### A target surface energy among films with (001) faces that contain iron

The task is to find, among 9 films with (001) faces that contain iron, a crystal whose surface energy is 3.062 J/m² to within 0.009 J/m². I run PBEsol calculations in VASP 6.6.1 for one candidate after another.

I start from the mean nearest-neighbour distance of each candidate, known from earlier calculations:

```
candidate,crystal structure,film,mean nearest-neighbour distance (Å)
Fe4B3(001),C2/c,11.1 Å,1.93
Fe2Co3(001),C2/m,4.0 Å,2.31
CrFe2(001),Fmmm,11.8 Å,2.39
Fe2C(001),Pnnm,4.2 Å,1.86
Fe2Co(001),Fmmm,17.8 Å,2.40
Fe3Ni2(001),Immm,19.7 Å,2.41
MnFe2(001),Fmmm,5.9 Å,2.37
CrFeSi2(001),P2_1,13.5 Å,2.28
FeCo(001),Cmme,7.9 Å,2.37
```

Earlier results on films with (001) faces that contain iron link a larger mean nearest-neighbour distance to a lower surface energy in most cases, and I rely on that when picking candidates.

First I calculate Fe4B3(001), which gives 3.797 J/m². Since the value is too high, I choose a crystal with a larger mean nearest-neighbour distance, namely Fe2Co(001) at 2.40 Å. Its result is 2.834 J/m². From the last two results, a straight line suggests a mean nearest-neighbour distance near 2.29 Å. I take CrFeSi2(001), the nearest of those left at 2.28 Å, and obtain 2.978 J/m². If the results so far and the search rule are right, the wanted crystal has a mean nearest-neighbour distance between 1.93 Å and 2.28 Å. I find no untried candidate in that range, so I end the search here. The closest I got was CrFeSi2(001), at 2.978 J/m², against a target of 3.062 J/m².